### The bulk modulus of crystals of space group Cm that contain sulfur and the choice of a candidate

Calculations with MACE-MPA-0 in MACE 0.3.16, made for one candidate at a time, are to find which of 10 crystals of space group Cm that contain sulfur has a bulk modulus of 10.99 GPa, within 2.00 GPa.

The table below lists the mean nearest-neighbour distance of each candidate, taken from calculations made earlier.

| candidate | mean nearest-neighbour distance (Å) |
|---|---|
| MgSnS3 | 2.521 |
| Al2GaInS6 | 2.328 |
| Bi2Sb2Te4SeS | 2.982 |
| Ta3SeS3 | 2.506 |
| Zn3HgTeS3 | 2.442 |
| CdCu2SnSe3S | 2.419 |
| Zr2V2SeS7 | 2.414 |
| Mg5HgTeSe4S | 2.597 |
| MgZn2CdS4 | 2.401 |
| Tl3AsSeS2 | 2.642 |

Among crystals of space group Cm that contain sulfur, a larger mean nearest-neighbour distance has mostly gone together with a lower bulk modulus in earlier results, and the choice of candidates follows this trend.

The search starts with CdCu2SnSe3S, which gives 52.35 GPa.

Too high a result calls for a larger mean nearest-neighbour distance. The choice falls on Mg5HgTeSe4S, whose mean nearest-neighbour distance is 2.597 Å, and it gives 42.77 GPa.

To bring the value down, a crystal with a larger mean nearest-neighbour distance is needed. Tl3AsSeS2, with 2.642 Å, gives 11.24 GPa.

This crystal is therefore the one sought, and the search ends.